This section determines, by CHGNet 0.3.0 calculations in the chgnet package, the biaxial strain in the (010) plane that brings the density of NiPdGe2 (P2_1/m) to 8.413 g/cm³ within 0.008 g/cm³. Only the settings -3, -1.5, 0, +1.5 and +3 % can be computed.

The first run, at 0 %, gives 8.436 g/cm³. It is known that stretching a crystal usually lowers its density. With the present value too high, the next run uses +1.5 % and gives 8.416 g/cm³. With this result the target of 8.413 g/cm³ is reached within the tolerance, and the search stops.